To find a bulk modulus of 159.7 GPa, within 10.0 GPa, among 9 crystals of space group Pmm2 that contain carbon, we evaluate the candidates one at a time with MACE-MPA-0 in MACE 0.3.16.

The following table reports the mean nearest-neighbour distance of each candidate as known from earlier calculations.

```
candidate   mean nearest-neighbour distance (Å)
Si2Ge3Pb2C                                2.255
Ge2SnPb3C2                                2.427
TiNbCN                                    2.209
Hf2Ti2CN3                                 2.176
Zr3HfC2N2                                 2.279
TiNbW2C4                                  2.190
TaNbSiC                                   2.368
Ti2SiC                                    2.281
TaNbC2                                    2.274
```

The choice follows a trend from earlier results for crystals of space group Pmm2 that contain carbon: those with a larger mean nearest-neighbour distance mostly have a lower bulk modulus.

1. We begin with TiNbCN and obtain 274.5 GPa.
2. That is too high, so the next candidate has a larger mean nearest-neighbour distance: Zr3HfC2N2, at 2.279 Å. It gives 260.5 GPa.
3. Since the value is too high, the search moves to TaNbSiC, whose mean nearest-neighbour distance is larger at 2.368 Å. Its result is 154.9 GPa.

This matches the target of 159.7 GPa, and the search stops after three runs.